We have 14 crystals that contain titanium and want the one whose density of states near the Fermi level is 0.787 states/eV per atom, give or take 0.060 states/eV per atom. Using PBE in GPAW, we compute the density of states near the Fermi level candidate by candidate.

Earlier calculations give us the mean nearest-neighbour distance of every candidate, listed below.

```
candidate	structure	mean nearest-neighbour distance (Å)
Hf2Ti3B2C3	Cm	2.21
Ti3Al3Ru2	Pmm2	2.63
Ti2Pd	I4/mmm	2.75
Ti3WSi4	Pm	2.48
Ti5Nb	Pmmm	2.88
MgTiOs2C4	P4mm	1.75
TiTaNb2Si4	Pmm2	2.60
Ti2ZnPt	P4mm	2.71
Sr2TiMoS6	I4/m	2.53
TiMo	CsCl type	2.74
Hf3TiN4	Pm-3m	2.25
Ti2CN	Imm2	2.16
TiAgRu2	Heusler	2.70
TiNbSi2Ge2	C2	2.60
```

The choice is guided by earlier results for crystals that contain titanium, in which those with a larger mean nearest-neighbour distance mostly have a higher density of states near the Fermi level. The first candidate, TiAgRu2, comes out at 1.031 states/eV per atom. Too high, so we move to a smaller mean nearest-neighbour distance and try Sr2TiMoS6 (2.53 Å), which gives 0.449 states/eV per atom. By a linear estimate, the target should sit at a mean nearest-neighbour distance near 2.63 Å. So we try Ti3Al3Ru2, whose mean nearest-neighbour distance of 2.63 Å is closest, and obtain 0.813 states/eV per atom. That matches 0.787 states/eV per atom within the tolerance, so this crystal is our answer.